We next determine the biaxial strain in the (001) plane that gives NaMnO2 (P-1) a density of 4.32 g/cm³, within 0.01 g/cm³, through a series of PBEsol calculations in Quantum ESPRESSO. Runs are available at -3.6, -2.4, -1.2 and 0 % and at no other settings.

At 0 %, the starting point, the result is 4.25 g/cm³.

The value so far is too low. Since stretching a crystal usually lowers its density, the next run moved to -1.2 %, which gave 4.32 g/cm³. This is within the tolerance of the target value, so the search ends here after two runs.